For MgTe (wurtzite), the mean nearest-neighbour distance should be 2.8236 Å, within 0.0006 Å. Which biaxial strain in the (0001) plane gives this? PBE calculations in VASP are used to find out. We can run the calculation at -1, -0.5, 0, +0.5 and +1 % only.

Start at 0 %. The result is 2.8169 Å. So far the value is too low. Since stretching a crystal usually moves its atoms apart, we move to +1 %. The result is 2.8253 Å. The results at 0 % and +1 % bracket the target. The next run is at +0.5 %, which lies in between. It gives 2.8239 Å. The value lies within the tolerance, so we stop. By interpolation, the exact value of 2.8236 Å lies at about +0.479 %.

The runs are collected in the following table, in the order they were made.

| strain (%) | mean nearest-neighbour distance (Å) |
|---|---|
| 0 | 2.8169 |
| 1 | 2.8253 |
| 0.5 | 2.8239 |